At which strain along [010] under uniaxial stress does the volume per atom of Si3GeO8 (Cmmm) come to 8.40 Å³, within a tolerance of 0.01 Å³? Calculations with PBE, carried out in VASP, are used to answer this. Runs were possible at -2.25, -1.5, -0.75 and 0 % only, and the discussion below is confined to these settings.

At 0 %, the initial calculation yields a value of 8.45 Å³.

At −0.75 %, the calculation gives 8.40 Å³. This setting was selected because the preceding value was too high and because stretching a crystal usually gives it more volume.

This is sufficiently close to the target value of 8.40 Å³, and the search ends here.